We require a crystal, from 10 crystals that contain indium, whose Young's modulus is 63.4 GPa (tolerance 4.0 GPa). Each candidate is calculated in turn with SevenNet 0.13.0 at the SevenNet-l3i5 level. Values of mean nearest-neighbour distance from earlier calculations are available for all candidates and are given here.

```
candidate,structure,mean nearest-neighbour distance (Å)
ScInN2,P4/mmm,2.3023
MgZrInC,P-6m2,2.5105
MgTaInC,P-6m2,2.4280
In3SbP2,I-4m2,2.6493
GaIn2Te2Se,P3m1,2.9918
ScInCu2O4,C2/m,1.9265
ScGaInN3,P3m1,2.2418
Zn2AlInP2S2,R3m,2.3773
InPtRuSb,Cm,2.7056
Sc2GaInO6,P-6m2,2.0548
```

The selection draws on earlier results for crystals that contain indium, in which a larger mean nearest-neighbour distance has mostly been accompanied by a lower Young's modulus. First candidate: ScGaInN3, giving a Young's modulus of 136.8 GPa. Being too high, this points towards a larger mean nearest-neighbour distance. The candidate In3SbP2, with a mean nearest-neighbour distance of 2.6493 Å, gives 61.0 GPa. This crystal meets the requirement, and no further candidates need checking.